At which strain along [111] under uniaxial stress does the volume per atom of TaC (rock salt) reach 11.16 Å³, within 0.01 Å³? This section answers the question with PBE calculations in CP2K 2026.2. Keep in mind that the settings are fixed in advance. Only -1.5, -0.75, 0, +0.75 and +1.5 % can be used.

The first run, at 0 %, gives 11.09 Å³. To correct a value that is too low, we use the fact that stretching a crystal usually gives it more volume. This leads to +1.5 %, and the run gives 11.16 Å³. With this result close enough to 11.16 Å³, the search ends after two runs.